Locating a target band gap within sheets that contain bismuth

From a set of 8 sheets that contain bismuth, a crystal with a band gap of 0.719 eV, within 0.010 eV, is to be found by successive vdW-DF-cx calculations with SIESTA 5.4.2.

Earlier calculations provide the mean nearest-neighbour distance of every candidate, and these values are collected below.

```
candidate                     form  mean nearest-neighbour distance (Å)
BiSbBr6                   2 layers                                 2.86
GeBi2Te4                  2 layers                                 3.05
BiSbSe3               single layer                                 2.88
SnBiSbTe4                 2 layers                                 3.10
YBi2SbS6                  2 layers                                 2.70
MnBi2Te4                  2 layers                                 3.00
Bi2TeSe2   turned 180°, Se over Te                                 2.97
In2BiSb                   2 layers                                 3.03
```

For sheets that contain bismuth, it is known from earlier results that the band gap is mostly smaller where the mean nearest-neighbour distance is larger. This relation is applied when candidates are chosen.

The search begins with Bi2TeSe2, for which a band gap of 0.794 eV is calculated. As the result is too high, In2BiSb is calculated next, its mean nearest-neighbour distance of 3.03 Å being larger. It yields 0.000 eV. Taking a straight line through the preceding two results, a mean nearest-neighbour distance near 2.98 Å is predicted. Among the remaining crystals, MnBi2Te4 (3.00 Å) is nearest and yields 0.714 eV. The target of 0.719 eV is thus met by this crystal, and no further candidates were examined.